At which strain along [100] under uniaxial stress does the minimum direct gap of BaTiO3 (P4mm) reach 2.23 eV? A deviation of 0.01 eV is allowed. The runs use PBEsol in CP2K. The crystal structures were relaxed beforehand with r2SCAN. The settings at which a calculation may be performed are restricted to -2, -1, 0, +1 and +2 %.

The first run is at -1 %. It gives 2.31 eV. This is too high. One run does not show which way to go. So the second run is at +1 %. It gives 2.23 eV. This is within the tolerance. The search ends here.